**The lattice parameter c of CaTi2PbO6 (P4/mmm) as a function of pressure, with a search for a target value**

Using PBEsol in Quantum ESPRESSO 7.5, I searched for the pressure that gives CaTi2PbO6 (P4/mmm) a lattice parameter c of 7.67 Å, within 0.01 Å. I can give results for 0, 2, 4 and 8 GPa only, since these are the settings at which runs are possible.

At 0 GPa, the first result is 7.77 Å. The last result was too high. Since pressure usually shortens the lattice parameters, the target lies toward 2 GPa, and that run gave 7.74 Å. Drawing a straight line through the last two results, I expect the target at about 6.7 GPa. At 8 GPa, the nearest setting, I get 7.67 Å. That is close enough to the target of 7.67 Å, and the search ends here.